Calculations with SCAN in VASP determine at which pressure the density of GaIn5As6 (P-4m2) reaches 5.587 g/cm³ within 0.007 g/cm³. Calculations are available only at 0, 0.5, 1 and 1.5 GPa.

We start at 0 GPa, which gives 5.539 g/cm³. The result is too low. It is known that pressure raises the density, which points to 0.5 GPa. The run at 0.5 GPa gives 5.584 g/cm³. This is within tolerance: 0.5 GPa gives 5.584 g/cm³, found in two runs.